### Finding a crystal with a set band gap among crystals that contain germanium

We have 9 crystals that contain germanium and want one with a band gap of 2.30 eV, allowing 0.09 eV. Calculations with LDA in SIESTA are made for one candidate at a time. We did not relax the structures with the same method: that step had already been done with PBEsol. We start from the mean atomic mass of the candidates, known in advance and given in the following table.

```json
[
  {"candidate": "HfTiSi2Ge2", "structure": "C2", "mean atomic mass (u)": 71.30},
  {"candidate": "SiGeO4", "structure": "I-4m2", "mean atomic mass (u)": 27.45},
  {"candidate": "Ni3Ge", "structure": "Cu3Au type", "mean atomic mass (u)": 62.18},
  {"candidate": "ZrSi2GeO8", "structure": "I-4", "mean atomic mass (u)": 29.00},
  {"candidate": "GeC", "structure": "wurtzite", "mean atomic mass (u)": 42.32},
  {"candidate": "ZnGeO3", "structure": "C2/m", "mean atomic mass (u)": 37.20},
  {"candidate": "Si4GeSn", "structure": "C222", "mean atomic mass (u)": 50.61},
  {"candidate": "Co2NiPdGe4", "structure": "Pm", "mean atomic mass (u)": 71.69},
  {"candidate": "ZrPtGe2", "structure": "Pmn2_1", "mean atomic mass (u)": 107.89}
]
```

For crystals that contain germanium, earlier results suggest that mean atomic mass and band gap mostly move in opposite directions. A candidate with a higher mean atomic mass is therefore likely to have a smaller band gap, and we choose accordingly.

Our first candidate, SiGeO4, has a band gap of 3.21 eV. The result is above the target. We therefore try Si4GeSn, with a higher mean atomic mass of 50.61 u, and obtain 0.32 eV. A straight line through the last two results puts the target at a mean atomic mass of about 34.74 u. Among the crystals left, ZnGeO3 comes nearest, with 37.20 u, and it gives 1.58 eV. The last two results, joined by a straight line, reach the target at a mean atomic mass of roughly 29.54 u. ZrSi2GeO8, with 29.00 u, is the nearest candidate left, and its result is 2.26 eV. This value is within the tolerance, so this crystal is the one we wanted.